# Choosing the pressure that gives Ba3Ti2TaO9 (P4/mmm) a wanted mean nearest-neighbour distance

We want the pressure at which Ba3Ti2TaO9 (P4/mmm) has a mean nearest-neighbour distance of 2.1584 Å, give or take 0.0020 Å. To find it we run PBE calculations with SIESTA. Keep in mind, though, that runs are possible at 0, 3, 6 and 9 GPa and nowhere in between.

We start at 0 GPa, which gives 2.1690 Å. What we have so far is too high. Physics helps here: pressure usually brings the atoms closer together. Following that, the next setting is 6 GPa, and it gives 2.1481 Å. Drawing a straight line through the last two points puts the target near 3.0 GPa, so we go to 3 GPa, the closest available setting, and get 2.1582 Å. This lands close enough to 2.1584 Å, so we are done after three runs.